### Screening crystals that contain iodine by Debye temperature

Among 11 crystals that contain iodine, we seek one with a Debye temperature of 192.4 K, allowing a deviation of 6.0 K. Each candidate is calculated separately with PBEsol, using VASP.

The table below gives the mean atomic mass of each candidate, which was already known before the search began.

| candidate | mean atomic mass (u) |
|---|---|
| MgScSe2I (I-4m2) | 71 |
| RbSr2AsI2 (P-6m2) | 98 |
| Co2IN (P-4m2) | 65 |
| Cs2IBr (P4/mmm) | 118 |
| Li4H3I (Pm-3m) | 20 |
| SrIF (P4/nmm) | 78 |
| K2HI (P4/mmm) | 52 |
| K2IBrO6 (Cm) | 38 |
| CsGeI2Br (P4/mmm) | 108 |
| Cs3NaI4 (Pm-3m) | 116 |
| Cs4I3Br (Im-3m) | 124 |

Among crystals that contain iodine, earlier results indicate that a higher mean atomic mass mostly goes with a lower Debye temperature, so the search was steered by the mean atomic mass of each candidate.

A first calculation, for Cs3NaI4, returns 100.8 K.

The result is too low. A crystal with a lower mean atomic mass is chosen next, namely SrIF, with 78 u, and the calculation gives 188.4 K.

This crystal is the one that was looked for, and the search stopped here.